In2AsN (R3m): biaxial strain in the (0001) plane required for a specified density

Target: a density of 6.23 g/cm³ for In2AsN (R3m), within 0.01 g/cm³. Setting varied: biaxial strain in the (0001) plane. Each run is calculated with r2SCAN in the unnamed code. The set of permitted settings is limited to -3, -2, -1 and 0 %.

The first run, at 0 %, gives 6.15 g/cm³. The current value is too low. Since stretching a crystal usually lowers its density, the next run uses −1 %, which gives 6.23 g/cm³. This is within the tolerance of the target, and the search ends after two runs.